## Searching films with (11-20) faces for a target ionisation energy

The aim is to find, among 11 films with (11-20) faces, a crystal whose ionisation energy is 6.700 eV within 0.100 eV. Each candidate is calculated in turn with HSE06@PBE in GPAW. Geometries come from a prior relaxation with PBEsol. The following values of band gap for the candidates come from earlier calculations.

```
candidate          crystal structure    film  band gap (eV)
MgO2(11-20)                     R-3m   4.8 Å           3.67
Li4NCl(11-20)                   R-3m   3.6 Å           1.90
Pb2TeS(11-20)                   P3m1   6.5 Å           0.93
Al2BAs3(11-20)                  P3m1   9.5 Å           1.14
Cs2HF(11-20)                    R-3m   4.3 Å           3.21
Ag2IBr(11-20)                    R3m   6.7 Å           2.99
AlGa2N3(11-20)                  P3m1   7.9 Å           3.01
AlBP2(11-20)                    P3m1  13.9 Å           1.17
AlIn3P4(11-20)                  P3m1   8.1 Å           2.44
ZnS(11-20)                    P6_3mc   9.5 Å           3.78
Sn2PbTe2Se(11-20)               P3m1   8.8 Å           0.98
```

Within films with (11-20) faces, band gap and ionisation energy mostly rise together in earlier results, with a larger band gap giving a higher ionisation energy. This guides which candidate comes next.

ZnS(11-20) comes first. Its ionisation energy is 6.944 eV. That lies above the target. Choosing a smaller band gap leads to Cs2HF(11-20), at 3.21 eV, which gives 3.829 eV. A linear estimate puts the target near a band gap of 3.74 eV, so MgO2(11-20), the nearest remaining at 3.67 eV, comes next. The result is 5.610 eV. No untried candidate has a band gap between 3.67 eV and 3.78 eV, which is where the results so far and the search rule put the wanted crystal. The search therefore stops. Its closest result was 6.944 eV, for ZnS(11-20).